Which pressure yields the wanted mean nearest-neighbour distance in Zr2HfTiO8 (P-42m)

Which pressure gives Zr2HfTiO8 (P-42m) a mean nearest-neighbour distance of 1.980 Å? A deviation of up to 0.001 Å is accepted. The mean nearest-neighbour distance is calculated with PET-OMAD-S in UPET. The available settings are 0, 2.5, 5, 7.5 and 10 GPa. No others can be computed.

We start at 5 GPa and get 1.976 Å. So far the result is too low. We know that pressure usually brings the atoms closer together. That points to 0 GPa, which gives 1.985 Å.

By a linear estimate, the target lies at about 2.8 GPa. The closest available setting is 2.5 GPa, and it gives 1.980 Å. The target is 1.980 Å, and this result lies within the tolerance. We stop here.

The table lists all runs in the order they were made.

| pressure (GPa) | mean nearest-neighbour distance (Å) |
|---|---|
| 5 | 1.976 |
| 0 | 1.985 |
| 2.5 | 1.980 |